Finding the strain along [110] under uniaxial stress that gives Mn3Co3Pt2 (P4mm) a wanted uniaxial stress

For Mn3Co3Pt2 (P4mm), we look for the strain along [110] under uniaxial stress that brings the uniaxial stress to 3.1 GPa, within 0.4 GPa. Each setting is calculated with PET-OMat-S, using UPET. The calculations are limited to -2.4, -1.2, +1.2 and +2.4 %, and no other settings are possible.

A first calculation at +1.2 % gives 2.1 GPa. So far the result is too low. From physics we know that more stretching needs more tensile stress. Following that, the next run is at +2.4 %, which gives 4.0 GPa. The best that the available settings offer is +2.4 %, with 4.0 GPa, and that is still outside the tolerance. The target 3.1 GPa lies between the results for the neighbouring settings +1.2 % and +2.4 %. A straight line through those two results crosses the target at about +1.8 %.